The pressure at which the maximum zone-centre phonon frequency without LO shift of PbZrO3 (Amm2) equals 543.6 cm⁻¹ within 2.0 cm⁻¹ is sought. Calculations are carried out with PET-OMat-S in UPET. Runs are restricted to the settings 0, 1.5, 3 and 6 GPa.

Starting at 0 GPa, the first result is 533.5 cm⁻¹. With the first run made at a limit of the range and its value too low, settings on only one side are left for consideration. 3 GPa is selected next. The result is 555.2 cm⁻¹. The last two runs are joined by a straight line, which meets the target at roughly 1.4 GPa. A run at 1.5 GPa, the nearest available setting, yields 544.2 cm⁻¹. With this result inside the tolerance, the search is complete after three runs.

For reference, all runs are tabulated below in order of execution.

| pressure (GPa) | max. phonon at Γ, no LO shift (cm⁻¹) |
|---|---|
| 0 | 533.5 |
| 3 | 555.2 |
| 1.5 | 544.2 |